**Which of the crystals of two elements has the wanted Young's modulus?**

I have 12 crystals of two elements to choose from and want one with a Young's modulus of 384.50 GPa, within 9.00 GPa. The Young's modulus is calculated with PET-MAD-S 1.6 in UPET, candidate by candidate. The table shows the mean nearest-neighbour distance of the candidates, taken from earlier calculations.

```json
[
  {"candidate": "TaNb7 (I4/mmm)", "mean nearest-neighbour distance (Å)": 2.86},
  {"candidate": "SnP (rock salt)", "mean nearest-neighbour distance (Å)": 2.77},
  {"candidate": "LiAs (P4/mmm)", "mean nearest-neighbour distance (Å)": 2.82},
  {"candidate": "TaP (P-62m)", "mean nearest-neighbour distance (Å)": 2.43},
  {"candidate": "WMo7 (P2/m)", "mean nearest-neighbour distance (Å)": 2.74},
  {"candidate": "LaAs (rock salt)", "mean nearest-neighbour distance (Å)": 3.08},
  {"candidate": "Hf2Rh (I4/mcm)", "mean nearest-neighbour distance (Å)": 2.77},
  {"candidate": "GeSn (NiAs type)", "mean nearest-neighbour distance (Å)": 2.91},
  {"candidate": "TiZn (CsCl type)", "mean nearest-neighbour distance (Å)": 2.71},
  {"candidate": "LiHg (CsCl type)", "mean nearest-neighbour distance (Å)": 2.86},
  {"candidate": "Si3N4 (I-43d)", "mean nearest-neighbour distance (Å)": 1.74},
  {"candidate": "Si5Pb3 (Cm)", "mean nearest-neighbour distance (Å)": 2.53}
]
```

Within crystals of two elements, the earlier data show that a larger mean nearest-neighbour distance usually means a lower Young's modulus. This guides which crystal I look at next.

The first candidate is Hf2Rh. Its Young's modulus comes out as 78.98 GPa.

The value falls short of the target, so I move to Si3N4, whose mean nearest-neighbour distance of 1.74 Å is smaller. The calculation gives 386.53 GPa.

That matches the target of 384.50 GPa, and I stop after two runs.